**Finding the biaxial strain in the (001) plane that gives RhSb3 (Im-3) a chosen density**

At what biaxial strain in the (001) plane does the density of RhSb3 (Im-3) reach 7.593 g/cm³, to within 0.030 g/cm³? We answer this with calculations using revTPSS in VASP. Only the settings -2.4, -1.2, 0, +1.2 and +2.4 % are open to calculation, and no values in between can be tried.

Our first calculation is made at 0 %. It gives 7.854 g/cm³. So far the value is too high. Physics gives a clear hint here: stretching a crystal usually lowers its density. Following that hint, we move to +2.4 % and obtain 7.585 g/cm³. This meets the tolerance, and no further runs are needed. Interpolation between the runs places exactly 7.593 g/cm³ at about +2.33 %.